### The biaxial strain in the (001) plane at which Al2S3 (Cc) reaches a chosen volume per atom

We look for the biaxial strain in the (001) plane that brings the volume per atom of Al2S3 (Cc) to 19.825 Å³, allowing a deviation of 0.070 Å³. The runs are MACE-MPA-0+D3(BJ) calculations carried out in MACE 0.3.16. Calculations are available only at -4.5, -3, -1.5 and 0 %, so the answer has to be chosen from among these settings.

The search opens with a run at 0 %, which gives 21.188 Å³. As the value we have is too high, we use the fact that stretching a crystal usually gives it more volume to decide where to go next. This points to -3 %, for which the calculation gives 20.289 Å³. A straight line through the last two runs reaches the target at about -4.5 %. The nearest available setting is -4.5 %, which gives 19.842 Å³. This meets the target of 19.825 Å³ within the tolerance, which ends the search.